The task is to determine the pressure that brings the mean nearest-neighbour distance of AlGa2P2N (Imm2) to 2.123 Å within 0.005 Å. All runs use PBE in VASP. Runs are available only at the following settings: 0, 5, 10 and 20 GPa.

At 5 GPa, the first result is 2.150 Å. The current value is too high. Since pressure usually brings the atoms closer together, the next run uses 20 GPa. It gives 2.078 Å. The last two runs, joined by a straight line, give an estimate of about 10.6 GPa. The next run is at 10 GPa, the nearest setting available, and gives 2.123 Å. The result meets the target of 2.123 Å within tolerance. The search ends after three runs.